This search covers 10 crystals that contain bismuth. The target is a minimum direct gap of 0.84 eV, within 0.02 eV. We run HSE03 in the unnamed code for one candidate at a time. Before these calculations, the structures were relaxed with a different method, PBE+D3(BJ).

Below is the mean atomic mass of each candidate. These values are already known.

| candidate | structure | mean atomic mass (u) |
|---|---|---|
| BiSbTe3 | R3m | 142.71 |
| Sc2Bi2Te3Se3 | Cm | 112.76 |
| Bi4Se3O3 | C2 | 112.08 |
| LaBiSe2O | P4/nmm | 104.37 |
| CaBiS2F | P4/nmm | 66.44 |
| LaBiS2O | P4/nmm | 85.60 |
| Bi4S3O3 | C2 | 98.01 |
| Bi3SbTe3Se3 | Pm | 136.84 |
| BiSb3Te2Se3S | Cm | 109.84 |
| LaBiTe2O | P4/nmm | 123.82 |

Earlier results for crystals that contain bismuth show a pattern. Those with a higher mean atomic mass mostly have a smaller minimum direct gap. This guides our choice.

We start with Bi4S3O3. Its minimum direct gap comes out as 1.76 eV. Too high. We move to a higher mean atomic mass and choose BiSbTe3, whose mean atomic mass is 142.71 u. The result is 0.32 eV. A linear estimate from the last two results gives a mean atomic mass of about 126.57 u. Among the crystals left, LaBiTe2O is nearest, at 123.82 u. It gives 0.85 eV. This value is close enough to 0.84 eV. We have found our crystal.